We look for the biaxial strain in the (001) plane at which NaZnAs (P4/nmm) has a density of 4.348 g/cm³. A deviation of up to 0.007 g/cm³ is accepted. Each run is an r2SCAN calculation with GPAW. Runs can be done at 0, +0.75, +1.5 and +2.25 % and nowhere else. Any answer has to come from one of these settings.

We start at 0 %. The result is 4.485 g/cm³.

So far the result is too high. From physics, stretching a crystal usually lowers its density. The next setting is chosen on the side this points to. +1.5 % gives 4.394 g/cm³.

From a linear estimate, the target lies at about +2.26 %. We pick +2.25 %, the nearest available setting, and get 4.351 g/cm³.

This matches 4.348 g/cm³ within the tolerance. No further runs are needed.